## Finding the pressure that gives CuAg5As2S8 (C2) the wanted lattice parameter b

For CuAg5As2S8 (C2), the aim was to find the pressure at which the lattice parameter b reaches 10.56 Å, to within 0.01 Å. The calculations were made with r2SCAN in VASP. Runs are possible only at the following settings: 0, 0.5, 1, 1.5 and 2 GPa.

A first run at 0 GPa gave a value of 10.68 Å. It is known that pressure usually shortens the lattice parameters. As the value was too high, the next run used 1 GPa, and the result was 10.60 Å. A linear estimate from the last two runs places the target at about 1.50 GPa. I ran the nearest available setting, 1.5 GPa, and obtained 10.56 Å. With this result the target is met within the tolerance, after three runs.